The density of BaO2 (I4/mmm) as a function of strain along [110] under uniaxial stress

Using VASP with HSE06, we search for the strain along [110] under uniaxial stress giving BaO2 (I4/mmm) a density of 5.626 g/cm³, within 0.004 g/cm³. Only the settings -1.5, -0.75, 0, +0.75 and +1.5 % are available for runs.

The first run, at 0 %, gives 5.667 g/cm³.

It is known that stretching a crystal usually lowers its density. As the current value is too high, the search moves to +0.75 % and obtains 5.645 g/cm³.

The linear estimate from the last two runs is about +1.40 %. At +1.5 %, the nearest setting available, the result is 5.624 g/cm³.

Since this falls within the tolerance, no further run is needed.